### Finding the biaxial strain in the (0001) plane that gives AlN (wurtzite) a target minimum direct gap

The question addressed here is what biaxial strain in the (0001) plane gives AlN (wurtzite) a minimum direct gap of 5.049 eV, to within 0.020 eV. Each step is a calculation with r2SCAN, carried out in Quantum ESPRESSO. The calculations use structures previously relaxed with a different method, PBEsol. The available settings are limited to -2.25, -1.5, -0.75 and 0 %.

At 0 %, the starting point, the result is 4.668 eV. An undershoot at the very first run, which used the outermost setting, leaves a single direction open. Moving one step in that direction, to -0.75 %, gives 4.828 eV. The last two runs, joined by a straight line, point to about -1.79 %. Taking the nearest available setting, -1.5 %, gives 4.988 eV. The direction was correct but the step too short. A run at -2.25 % returns 5.045 eV. As this is close enough to the target of 5.049 eV, no further runs were needed.

The table below lists every run described above, in the order in which they were carried out.

```
strain (%),minimum direct gap (eV)
0,4.668
-0.75,4.828
-1.5,4.988
-2.25,5.045
```